Question: at which biaxial strain in its plane does the electron affinity of PbI2 (single layer) reach 3.773 eV, within 0.010 eV? We answer this with PBE+D3(BJ) calculations in CP2K 2026.2. The list of possible settings is fixed: -1, 0, +1 and +2 %. Runs at other settings are not possible.

We start at −1 %. The result is 3.676 eV. Run one sat at the edge of the available settings. The value it gave was too low. So the search can only move one way from here. Next up is +1 %, which gives 3.876 eV. From a linear estimate, the target lies at about 0.0 %. We pick 0 %, the nearest available setting, and get 3.779 eV. This value is close enough to the target of 3.773 eV. The search took three runs.

This table gathers all runs described so far. Each row is one run, in order.

| strain (%) | electron affinity (eV) |
|---|---|
| −1 | 3.676 |
| 1 | 3.876 |
| 0 | 3.779 |